**Finding the share of F replaced by O at which Ag2F (CdI2 type) has the desired volume per atom**

Calculations with SevenNet-l3i5, run in SevenNet 0.13.0, are used to find the share of F replaced by O that gives Ag2F (CdI2 type) a volume per atom of 14.99 Å³ within 0.04 Å³. Runs may be made at 0, 25, 50, 75 and 100 %. No other settings are possible.

The initial run at 50 % gives a value of 15.28 Å³. As the value is above the target and one run cannot show the direction, the next run is at 75 %. The result is 15.01 Å³. The result lies within the tolerance of the target value, so the search is complete after two runs.